# Search over share of As replaced by P for a wanted transverse speed of sound of In2CdSnAs4 (I-42m)

What share of As replaced by P brings the transverse speed of sound of In2CdSnAs4 (I-42m) to 2.595 km/s, within 0.030 km/s? This was settled by calculations with PET-OMat-S, using UPET. Only 0, 25, 50, 75 and 100 % are available as settings for these runs.

The search was started at 0 %, where 2.066 km/s was obtained.

Since the first run already used an extreme setting and its value came out too low, the search could only continue in one direction. The next run was made at 50 %, which gave 2.338 km/s.

A straight line through the last two results gives about 97 % for the target. The nearest available setting is 100 %, which gave 2.602 km/s.

The target of 2.595 km/s is met within the tolerance, so no further runs were needed.